This search goes through 13 crystals that contain cobalt, calculating one density at a time with PBEsol in the unnamed plane-wave code, until one comes within 0.200 g/cm³ of 9.002 g/cm³.

For every candidate, the mean atomic mass is already known. It is given in the following table.

| candidate | structure | mean atomic mass (u) |
|---|---|---|
| MnFe2Co8Pt | Pmm2 | 69 |
| AlCoAg2 | R-3m | 75 |
| Fe4CoNi2Pt | P4/mmm | 74 |
| TiNb2Al5Co4 | Pm | 50 |
| TiCo2O4 | spinel | 33 |
| MnAlCo2 | Heusler | 50 |
| Ga2CoNi | P4/mmm | 64 |
| Co3Mo3Si2GeSn | Pm | 71 |
| TaCo6Mo | P-6m2 | 79 |
| Co3Ni3Pd | R3m | 66 |
| CoCu2Ag | P-6m2 | 73 |
| CoMoSi4 | Cmmm | 45 |
| LiCoIrSi | F-43m | 72 |

The choice of candidate is guided by earlier results for crystals that contain cobalt, in which a higher mean atomic mass mostly came with a higher density.

We begin with MnFe2Co8Pt. Its density comes out as 10.535 g/cm³. The value lies above the target. We therefore choose a crystal with a lower mean atomic mass, namely Ga2CoNi (64 u), which gives 9.138 g/cm³. Since this is close enough to 9.002 g/cm³, we have found the crystal and stop here after two runs.